**YSc2InN4 (P2/m): choice of biaxial strain in the (001) plane for a target band gap**

For YSc2InN4 (P2/m), the biaxial strain in the (001) plane is varied until the band gap comes within 0.004 eV of 0.643 eV. All runs use PBEsol in FLEUR. All calculations start from structures that had been relaxed with r2SCAN. Runs are available only at 0, +1.2, +2.4 and +3.6 %.

At +1.2 %, the first result is 0.722 eV. Too high. A single run cannot show the direction, so 0 % is tried next. It gives 0.725 eV. Wrong direction. The search switches to +2.4 %. There the value is 0.684 eV. Not far enough yet. The next setting is +3.6 %, further in the same direction. It gives 0.642 eV. That is within the allowed distance from 0.643 eV. The search is complete. Interpolating between runs gives about +3.57 % for exactly 0.643 eV.